So, for Al4C3 (R-3m): which biaxial strain in the (0001) plane brings its in-plane stress to −2.3 GPa, to within 0.4 GPa? We'll work it out with PBEsol, using VASP. We can only run it at -1, -0.5, +0.5 and +1 %, so those are the settings to pick from.

First try: +0.5 %, which gives 2.1 GPa.

The value so far is too high, and we know that more stretching needs more tensile stress. That points us to −0.5 %, which gives −2.2 GPa.

That lands inside the tolerance around the target of −2.3 GPa, so we stop.